Here we search among 14 crystals of three elements for a crystal with an elastic constant C12 of 102 GPa, give or take 5 GPa. Each candidate is calculated separately with PET-OMat-S in UPET 0.3.1. The table below lists the volume per atom of all candidates, taken from calculations done earlier.

```
candidate	structure	volume per atom (Å³)
Cu4Ag3Pt	R3m	14.6
MnGaNi2	Heusler	12.1
Zr5SiN8	F-43m	12.9
MgIrAs2	R3m	23.9
Zr3Hf2Ga	P-6m2	22.1
K3NaAg8	P3m1	24.2
Al3Ni5Ge2	P4/mmm	12.4
NiPdSn2	P-3m1	19.1
K3Ag3Bi2	P-6m2	33.1
Li2IBr	R3m	29.4
WSBr	F-43m	21.5
GaCo3N	Pm-3m	10.5
Mn2Al3Co	P4/mmm	12.7
GaAgTe2	I-42d	31.7
```

Earlier work on crystals of three elements shows a trend that helps here, since a larger volume per atom tends to come with a lower elastic constant C12. Following this trend, we can pick the next candidate more sensibly.

To get started, we calculate Li2IBr and obtain 12 GPa.

That falls short of the target, so we move to a smaller volume per atom and calculate Cu4Ag3Pt (14.6 Å³). The result is 103 GPa.

With this result we have found the crystal we were after, and no further calculations are needed. In total, the search for 102 GPa took two runs.